**On the pressure required for a given volume per atom of ZnAlGaSe4 (I-4)**

This section seeks the pressure that brings the volume per atom of ZnAlGaSe4 (I-4) to 23.14 Å³ within 0.05 Å³, using a series of PBEsol calculations in VASP. The set of settings at which calculations were possible is limited to 0, 0.5, 1 and 2 GPa.

The search begins at 0 GPa, where the value obtained is 23.57 Å³. The value obtained so far is too high. Since pressure lowers the volume per atom, the next run uses 0.5 GPa, which gives 23.30 Å³. A straight line through the preceding two runs meets the target at approximately 0.80 GPa. Since 1 GPa is the nearest setting available, the calculation is made there, giving 23.05 Å³. No available setting meets the target. The target of 23.14 Å³ lies between the results for the neighbouring settings 0.5 GPa and 1 GPa, yet neither result falls within the tolerance. The closer of the two is 1 GPa, with 23.05 Å³. Linear interpolation between them reaches the target at approximately 0.82 GPa.